The question here concerns SiSn7 (P3m1): for what biaxial strain in the (0001) plane is its volume per atom equal to 33.2 Å³, within 0.1 Å³? I address it with PBEsol, as implemented in VASP 6.6.1. The available data are limited to the settings -1.5, -0.75, 0, +0.75 and +1.5 %.

The first run, at 0 %, gives 32.8 Å³. It is known that stretching a crystal usually gives it more volume. With the current value too low, this points me towards +1.5 %, where the result is 33.6 Å³. A linear estimate from the last two results places the target near +0.75 %. I therefore ran at +0.75 %, the closest setting available, which gives 33.2 Å³. With this result inside the tolerance, no further runs are needed. The search took three runs.